I sought the pressure at which the Fermi velocity of WB (Cmcm) reaches 6.71 ×10⁵ m/s within 0.02 ×10⁵ m/s, using PBE calculations in CP2K. The structures used here had been relaxed with r2SCAN in advance. Calculations can be carried out only at the following settings: 0, 5, 10 and 20 GPa.

The initial calculation at 0 GPa resulted in 6.67 ×10⁵ m/s. My first run, at an end of the range of settings, fell short of the target. With every remaining setting on one side of it, I continued with 10 GPa and obtained 6.88 ×10⁵ m/s. The target lies between the results at 0 GPa and 10 GPa, so I next ran at 5 GPa, between the two, and obtained 6.77 ×10⁵ m/s. Neither 0 GPa nor 5 GPa brought the result within the tolerance, although these adjacent settings bracket the target of 6.71 ×10⁵ m/s. The best of the two is 0 GPa, at 6.67 ×10⁵ m/s. By linear interpolation, the target would be met at approximately 2.0 GPa.